### Finding a crystal with a given bulk modulus among crystals that contain silicon

This search goes through 11 crystals that contain silicon to find one with a bulk modulus of 168.6 GPa, within 6.0 GPa. Candidates are calculated one by one with PET-OMAD-S, using UPET 0.3.1. Before choosing, we collect what is already known. Earlier calculations provide the volume per atom for each candidate:

| candidate | structure | volume per atom (Å³) |
|---|---|---|
| SiGe7Sn4 | P3m1 | 26.245 |
| Zn4Si3GeN8 | P-4 | 10.496 |
| HfTi2WSi4 | Pm | 14.860 |
| SiGe | P6_3/mmc | 21.217 |
| WMoSi2Ge2 | Cm | 14.084 |
| Si3Sn2Pb3 | R3m | 30.803 |
| ZrNb3Si4 | Pmm2 | 16.241 |
| Ti2WMoSi8 | C222 | 13.503 |
| Zr3TiSi4 | Pm | 16.640 |
| TiSiC2 | P3m1 | 11.595 |
| MgAlSi | P4/nmm | 17.773 |

To decide which candidate to try, we use what is known about crystals that contain silicon. Earlier results show that those with a larger volume per atom mostly have a lower bulk modulus. First, Si3Sn2Pb3 is calculated. The result is a bulk modulus of 44.0 GPa. This is too low, so the next candidate should have a smaller volume per atom. We take MgAlSi, whose volume per atom is 17.773 Å³. It gives 60.5 GPa. To raise the result, we choose a smaller volume per atom. The candidate Zn4Si3GeN8 (10.496 Å³) gives 195.2 GPa. From the last two results, a straight line points to a volume per atom near 11.933 Å³. TiSiC2 is nearest among those left, with 11.595 Å³, and gives 179.6 GPa. The result is above the target. The next choice is a crystal with a larger volume per atom: Ti2WMoSi8, at 13.503 Å³. It gives 168.7 GPa. This matches the target of 168.6 GPa within the tolerance, so this crystal is the one we are looking for.